Among 11 films that contain cobalt, we look for a density of states near the Fermi level of 0.71 states/eV per atom, to within 0.03 states/eV per atom, running PBEsol in Quantum ESPRESSO for one candidate after another.

Listed below is the mean nearest-neighbour distance for each candidate, taken from earlier calculations.

<table>
<tr><th>candidate</th><th>crystal structure</th><th>film</th><th>mean nearest-neighbour distance (Å)</th></tr>
<tr><td>ZnCoSO(11-20)</td><td>P3m1</td><td>5.2 Å</td><td>1.97</td></tr>
<tr><td>Co3Ni2(001)</td><td>C2/m</td><td>11.6 Å</td><td>2.40</td></tr>
<tr><td>CoPd(10-10)</td><td>R-3m</td><td>6.1 Å</td><td>2.45</td></tr>
<tr><td>Co6Pd(100)</td><td>C2/m</td><td>11.8 Å</td><td>2.38</td></tr>
<tr><td>MnGaCo2(110)</td><td>Heusler</td><td>6.0 Å</td><td>2.38</td></tr>
<tr><td>CoPdGe2(100)</td><td>Pmn2_1</td><td>5.1 Å</td><td>2.34</td></tr>
<tr><td>MnCoB2(100)</td><td>Pmn2_1</td><td>7.5 Å</td><td>1.93</td></tr>
<tr><td>CoSi2(110)</td><td>P4/mmm</td><td>7.6 Å</td><td>2.26</td></tr>
<tr><td>CoNi(001)</td><td>Pmmn</td><td>17.1 Å</td><td>2.40</td></tr>
<tr><td>AlCoNiRu(110)</td><td>F-43m</td><td>6.1 Å</td><td>2.43</td></tr>
<tr><td>Fe3Co(010)</td><td>Cmmm</td><td>7.9 Å</td><td>2.39</td></tr>
</table>

Among films that contain cobalt, earlier results show that a larger mean nearest-neighbour distance mostly goes with a higher density of states near the Fermi level, and the choice follows this. For Fe3Co(010), the first candidate, the density of states near the Fermi level is 0.89 states/eV per atom. That is too high, so a crystal with a smaller mean nearest-neighbour distance is next: CoSi2(110), whose mean nearest-neighbour distance is 2.26 Å. It gives 0.40 states/eV per atom. Linear estimate: a mean nearest-neighbour distance near 2.34 Å. The closest remaining candidate is CoPdGe2(100) at 2.34 Å, which yields 0.70 states/eV per atom. This is the crystal that was looked for. It meets 0.71 states/eV per atom, and the search needed three runs.